## Young's modulus of crystals of three elements: search for a set value

Question: which of the 9 crystals of three elements has a Young's modulus of 58.66 GPa, within 7.00 GPa? The Young's modulus is calculated with PET-OMAD-S in UPET 0.3.1, one candidate at a time.

For each candidate, the volume per atom is already available from earlier calculations:

| candidate | volume per atom (Å³) |
|---|---|
| BaSr3Cl8 (Pm-3m) | 28.52 |
| La4TeS3 (Pm-3m) | 26.99 |
| Ca2AsH (P4/mmm) | 21.19 |
| BaMg2Bi2 (P-3m1) | 33.38 |
| RuMoN2 (P6_3/mmc) | 9.72 |
| Zr3Cu2Rh (Cmmm) | 16.89 |
| Cu2AgIr (P3m1) | 13.51 |
| Al4Ni3Os (Im-3m) | 12.24 |
| GaInSb2 (I-42d) | 31.42 |

The choice is guided by earlier results for crystals of three elements, in which those with a larger volume per atom mostly have a lower Young's modulus.

1. Run 1, BaSr3Cl8: 35.03 GPa.
2. Below the target, so the choice moves to a smaller volume per atom. La4TeS3 (26.99 Å³) gives 61.71 GPa.

This crystal is the one sought, and the search ends.